**How the biaxial strain in the (0001) plane can be chosen to give LiI (wurtzite) a set band gap**

For LiI (wurtzite), we look for the biaxial strain in the (0001) plane that brings the band gap to 4.057 eV, allowing a deviation of 0.009 eV, and we do so by running PBEsol calculations in FLEUR. The starting point for these calculations was a set of structures already relaxed with PBE. In answering this, we are restricted to the settings at which a run can be made, namely -1.2, 0, +1.2 and +2.4 %.

We begin at 0 %, where the calculation yields 4.216 eV. Since the result is too high and one point does not reveal the direction, we try +2.4 % next and obtain 4.054 eV. The result therefore lies close enough to the target of 4.057 eV, and we stop after two runs. Between the runs, interpolation puts the point of exactly 4.057 eV near +2.36 %.